Goal: find the strain along [100] under uniaxial stress at which HfWO5 (Pm) has a band gap of 0.845 eV within 0.020 eV, using PBE calculations in VASP. Sampling is restricted to 0, +0.75, +1.5 and +2.25 %, with nothing in between.

The search begins at 0 %, with a result of 0.531 eV. With the first run at a limit of the range and its value too low, the remaining choices all lie on one side. The run at +0.75 % yields 0.653 eV.

By a linear estimate, the target lies at about +1.93 %. Running at the nearest setting, +2.25 %, yields 0.897 eV. The target lies between the results at +0.75 % and +2.25 %, so +1.5 % is next. It gives 0.776 eV. Closest to the target of 0.845 eV is +2.25 %, at 0.897 eV, but it still lies outside the tolerance, as does the other neighbouring setting. The two settings, +1.5 % and +2.25 %, bracket the target. A straight line between their results meets it at about +1.93 %.